The task is to find the biaxial strain in the (001) plane at which InWO4 (Cmmm) has a volume per atom of 12.457 Å³, to within 0.020 Å³. Calculations with PBEsol, performed in the unnamed plane-wave code, provide the answer. The setup permits calculations at 0, +1, +2 and +3 %, and no other values can be chosen.

At 0 %, the calculation yields 12.033 Å³. Because the current value is too low and stretching a crystal usually gives it more volume, the setting is moved accordingly. The run at +1 % gives 12.164 Å³. The last two runs suggest, by a linear estimate, a setting of about +3.2 %. The closest one available is +3 %, and it yields 12.456 Å³. The result falls within the tolerance, and the search stops after three runs.

The following table records each of the preceding runs, arranged in the order in which they were made.

```json
[
  {"strain (%)": 0, "volume per atom (Å³)": 12.033},
  {"strain (%)": 1, "volume per atom (Å³)": 12.164},
  {"strain (%)": 3, "volume per atom (Å³)": 12.456}
]
```